Using r2SCAN in GPAW, we compute the minimum optical phonon frequency of 12 crystals that contain lutetium one by one until a candidate reaches 117 cm⁻¹ within 2 cm⁻¹.

Earlier calculations provide the volume per atom of each candidate, listed in the following table.

| candidate | structure | volume per atom (Å³) |
|---|---|---|
| LuH2 | fluorite | 10.357 |
| Lu3InC | Pm-3m | 21.479 |
| Cs2LiLuCl6 | Fm-3m | 28.179 |
| Lu2H2C | I-4m2 | 19.662 |
| LuGa3 | Cu3Au type | 18.018 |
| LuNiBi | half-Heusler | 21.360 |
| Lu3AlC | Pm-3m | 21.008 |
| LuAuSn | half-Heusler | 24.029 |
| LuNi2Si2 | I4/mmm | 14.301 |
| Lu3TlC | Pm-3m | 21.414 |
| LuIn3 | Cu3Au type | 23.581 |
| LuAl2 | cubic Laves | 19.035 |

The choice of candidates follows a trend seen in earlier results for crystals that contain lutetium. In these, a larger volume per atom usually comes with a lower minimum optical phonon frequency.

Lu3InC comes first, with a calculated minimum optical phonon frequency of 89 cm⁻¹. To bring the value up, we move to Lu3AlC, which has a smaller volume per atom (21.008 Å³). Its result is 86 cm⁻¹. Lu3AlC departs from the expected trend and moves the value away from the target. Other factors than the volume per atom play a role, and the search continues. To bring the value up, we move to LuAl2, which has a smaller volume per atom (19.035 Å³). Its result is 116 cm⁻¹. The value matches the target of 117 cm⁻¹ within the tolerance, so this crystal ends the search after three runs.